We screen 10 crystals of space group P2_1 for a Young's modulus of 177.7 GPa, allowing 7.0 GPa, with sequential PET-OMat-S calculations in UPET. We list the volume per atom of all candidates, taken from earlier calculations, in the table below.

```json
[
  {"candidate": "Pt2BiP3", "volume per atom (Å³)": 18.345},
  {"candidate": "Mn2SiGe", "volume per atom (Å³)": 12.548},
  {"candidate": "AlGaInN3", "volume per atom (Å³)": 12.586},
  {"candidate": "NiRuGe2", "volume per atom (Å³)": 13.762},
  {"candidate": "Pd2Sb2PBr", "volume per atom (Å³)": 21.691},
  {"candidate": "Pd2Sb2PCl", "volume per atom (Å³)": 21.060},
  {"candidate": "MnFeGe2", "volume per atom (Å³)": 13.182},
  {"candidate": "Pd2Sb2PI", "volume per atom (Å³)": 22.795},
  {"candidate": "VMnSi2", "volume per atom (Å³)": 12.441},
  {"candidate": "Co2SbAsS2", "volume per atom (Å³)": 15.593}
]
```

The choice of candidates follows a trend seen in earlier results for crystals of space group P2_1. In these, a larger volume per atom usually comes with a lower Young's modulus.

1. We start with MnFeGe2 and obtain a Young's modulus of 186.8 GPa.
2. This is too high, so we turn to a crystal with a larger volume per atom: Co2SbAsS2, with a volume per atom of 15.593 Å³, gives 197.3 GPa.
3. The result for Co2SbAsS2 moves away from the target, against the rule of thumb, so the volume per atom is not all that counts. We continue the search. Since the result is too high, the next candidate has a larger volume per atom. Pt2BiP3 (18.345 Å³) gives 182.2 GPa.

This crystal is therefore the one we look for, and the search ends.